We sought the strain along [001] under uniaxial stress at which the Fermi velocity of Sn (I4_1/amd) reaches 13.20 ×10⁵ m/s, within 0.01 ×10⁵ m/s, using LDA calculations in CP2K 2026.2. Runs can be carried out only at -1, -0.5, 0, +0.5 and +1 %, with no intermediate settings.

We began at +0.5 %, which yields 13.13 ×10⁵ m/s. This falls below the target, so a second run at 0 % was needed to see which way to proceed, and it gives 13.20 ×10⁵ m/s. The value is within the tolerance, which ends the search.